Question: which of 9 crystals that contain sodium reaches a mean nearest-neighbour distance of 1.916 Å, within 0.030 Å? I compute candidates one by one using MACE-MPA-0 in MACE.

The mean atomic mass is already known for each candidate, as listed below.

\begin{tabular}{lrr}
\hline
candidate & structure & mean atomic mass (u) \\
\hline
KNaPd4O6 & R3m & 48.6 \\
Na3Bi & P6\_3/mmc & 69.5 \\
Na6AgAuO4 & Cmmm & 42.2 \\
NaLaRu2O6 & P4/mmm & 46.0 \\
Na2NbBiO6 & R-3 & 44.4 \\
Na2La2Si3O10 & I4/mmm & 33.4 \\
KNaLa2Sn4O12 & I4/mmm & 50.3 \\
Na4HgP2 & R-3m & 50.6 \\
Na2Cu2TeO6 & C2/m & 36.1 \\
\hline
\end{tabular}

For crystals that contain sodium, earlier results show mean atomic mass and mean nearest-neighbour distance mostly rising together: a higher mean atomic mass usually means a larger mean nearest-neighbour distance. I pick candidates accordingly.

I start with Na4HgP2, which gives 2.699 Å. That is too high, so I turn to a crystal with a lower mean atomic mass: Na2La2Si3O10, at 33.4 u. It gives 1.913 Å. This crystal meets the target, which ends the search after two runs.